Searching crystals that contain phosphorus for a target band gap

Task: among 13 crystals that contain phosphorus, find one with a band gap of 6.227 eV, within 0.070 eV. I compute one candidate at a time, using r2SCAN in VASP 6.6.1. The geometries come from an earlier PBEsol relaxation.

Known mean atomic mass for all candidates:

| candidate | structure | mean atomic mass (u) |
|---|---|---|
| TlSbPBr | R3m | 109.25 |
| AlIn3SbAsP2 | Cm | 78.76 |
| K4PCl | P-6m2 | 37.14 |
| Sn3P2N2 | P2_1/m | 63.73 |
| Mn2AsP | P-6m2 | 53.94 |
| Hg2PI | P3m1 | 139.76 |
| Ga3BP4 | R3m | 42.98 |
| CdSnSbP | R3m | 95.96 |
| Mg2P2O7 | C2/m | 20.23 |
| Al2Ga3P5 | R3m | 41.80 |
| Co2PI | R-3m | 68.94 |
| MoPO5 | P4/n | 29.56 |
| Ga2InSb2P | I-4m2 | 88.13 |

Among crystals that contain phosphorus, a higher mean atomic mass has mostly gone with a smaller band gap in earlier results. This guides my choice.

I begin with TlSbPBr and get a band gap of 0.000 eV.

Below target. The next choice is Mg2P2O7, with a lower mean atomic mass of 20.23 u, giving 6.274 eV.

This is the crystal I was looking for.